Among 15 crystals that contain zirconium, the aim was to find one with a maximum zone-centre phonon frequency without LO shift of 331 cm⁻¹ within 20 cm⁻¹. The maximum zone-centre phonon frequency without LO shift was calculated for one candidate at a time with PET-OMat-S in UPET. Values of the volume per atom from earlier calculations are given for all candidates in the table that follows.

```
candidate      structure  volume per atom (Å³)
Zr2HfN3             Immm                  12.0
ZrMoN2             P-3m1                  11.2
ZrHfCN                Pm                  12.4
ZrMo2        cubic Laves                  18.4
ZrTiNbN3            I4mm                  11.1
ZrTiTa2Si4          Pmm2                  16.2
Zr2TaMoB8           Pmmm                   9.6
Zr2NbRu3Si3         Amm2                  15.7
ZrHfNb4N6           C2/m                  11.4
ZrNiGe2             Immm                  17.0
ZrHfSi4N6           P3m1                  10.6
Zr2HfVO8           I-42m                  11.2
ScZr2Al          Heusler                  21.1
ZrHfSi2           Pmc2_1                  17.4
Zr2ZnPd           P4/mmm                  18.7
```

Candidates were selected using the trend found earlier for crystals that contain zirconium: a larger volume per atom mostly came with a lower maximum zone-centre phonon frequency without LO shift.

1. The first candidate was ZrHfCN, for which the maximum zone-centre phonon frequency without LO shift came out as 649 cm⁻¹.
2. As the last result was too high, the search moved to a larger volume per atom and took ZrMo2 (18.4 Å³), giving 322 cm⁻¹.

With this result, the crystal that was looked for had been found.